Among 16 crystals of three elements, we look for one with a maximum zone-centre phonon frequency without LO shift of 162.6 cm⁻¹ ± 20.0 cm⁻¹. Candidates are calculated one by one with SevenNet-0 in SevenNet 0.13.0. Earlier calculations give the volume per atom of each candidate:

```
candidate                  volume per atom (Å³)
CaHfO3 (cubic perovskite)                  13.8
LuHgSn (half-Heusler)                      26.7
NbRuO4 (Cmmm)                              11.6
MnAl3Ni4 (Im-3m)                           12.1
Ti2NbN3 (P-3m1)                            10.1
CeSnO4 (C2/c)                              13.4
HgPdO2 (Pmna)                              15.0
Al2NiCu (P3m1)                             13.5
Zr3PtSi4 (Pm)                              17.4
CuAg5Sn2 (Pm)                              18.7
YMnAs2 (P4/nmm)                            19.0
SnPb2O6 (C2/m)                             13.6
Fe5Ni2Pt3 (P4/mmm)                         12.9
NbVZn6 (P4/mmm)                            14.9
YPtSb (half-Heusler)                       24.2
InAgO (half-Heusler)                       16.4
```

Among crystals of three elements, a larger volume per atom has mostly gone with a lower maximum zone-centre phonon frequency without LO shift in earlier results, and the search uses this.

The first calculation, for NbRuO4, gives a maximum zone-centre phonon frequency without LO shift of 617.6 cm⁻¹. To bring the value down, the next choice has a larger volume per atom: YMnAs2, with 19.0 Å³, giving 227.9 cm⁻¹. The last result is above the target, so YPtSb follows, whose volume per atom of 24.2 Å³ is larger. It yields 154.0 cm⁻¹. With this result, the crystal fits the target of 162.6 cm⁻¹, and no further candidates are needed. The search took three runs.